Here we have 10 crystals that contain zirconium, and we look for one with a maximum zone-centre phonon frequency without LO shift of 534 cm⁻¹, within 20 cm⁻¹. The maximum zone-centre phonon frequency without LO shift is calculated for one candidate at a time with PET-OMat-S in UPET 0.3.1.

The table below lists the volume per atom for each candidate, taken from earlier calculations.

```
candidate,structure,volume per atom (Å³)
ZrWSe5,I4mm,41.336
ZrHfVN3,P3m1,10.964
ZrSiC2,R3m,13.561
ZrHfSiGe,Pmm2,18.601
ZrNb4VN6,P3m1,10.901
ZrAlN2,P-3m1,10.673
ZrSiGe2,R3m,24.939
ZrHfTa2Si4,Pm,16.346
ScZrPd4,F-43m,17.483
Zr2Hf4SiGeO16,P-4m2,12.449
```

Here is a helpful pattern from earlier results: among crystals that contain zirconium, the maximum zone-centre phonon frequency without LO shift mostly falls as the volume per atom rises. So we let the volume per atom guide our choice.

We start with ZrSiGe2. Its maximum zone-centre phonon frequency without LO shift comes out as 323 cm⁻¹. That is too low, so next we try a crystal with a smaller volume per atom: ZrHfTa2Si4, whose volume per atom is 16.346 Å³. It gives 412 cm⁻¹. Since the result is too low, the next candidate should have a smaller volume per atom. We take ZrHfVN3 (10.964 Å³) and get 535 cm⁻¹. So this is the crystal we were looking for, and the search stops here after three runs.